Using PBEsol in VASP 6.6.1, I searched for the share of Co replaced by Mn at which the calculated density of Co2NiPt (Cmmm) equals 12.448 g/cm³ to within 0.100 g/cm³. Calculations can be carried out only at the following settings: 0, 25, 50, 75 and 100 %.

I started the search at 100 %, which gave 11.361 g/cm³. My first run, at an end of the range of settings, fell short of the target. With every remaining setting on one side of it, I continued with 75 % and obtained 12.107 g/cm³. I continued in the same direction to 25 %, as the last step had not gone far enough. This yielded 12.782 g/cm³. A linear estimate from the last two runs places the target near 50 %. I therefore ran at 50 %, the closest setting available, and obtained 12.694 g/cm³. Neither 50 % nor 75 % brought the result within the tolerance, although these adjacent settings bracket the target of 12.448 g/cm³. The best of the two is 50 %, at 12.694 g/cm³. By linear interpolation, the target would be met at approximately 60 %.